This entry seeks the biaxial strain in the (0001) plane at which LaCo5 (P6/mmm) has a density of states near the Fermi level of 1.798 states/eV per atom. A deviation of 0.006 states/eV per atom is accepted. The runs use LDA in FLEUR MaX-R8.1. These calculations start from structures relaxed with PBE. Each run must use one of the settings -2, -1, 0, +1 and +2 %.

The search starts at 0 %. The value there is 1.766 states/eV per atom. The value is too low. One run gives no direction. The second run, at -1 %, yields 1.727 states/eV per atom. A straight line through the last two runs reaches the target at about +0.8 %. The nearest available setting is +1 %. It gives 1.801 states/eV per atom. The tolerance is met. The search is complete after three runs.

The table below lists all runs in the order in which they were made.

\begin{tabular}{lr}
\hline
strain (\%) & DOS within 0.2 eV of the Fermi level (states/eV per atom) \\
\hline
0 & 1.766 \\
-1 & 1.727 \\
1 & 1.801 \\
\hline
\end{tabular}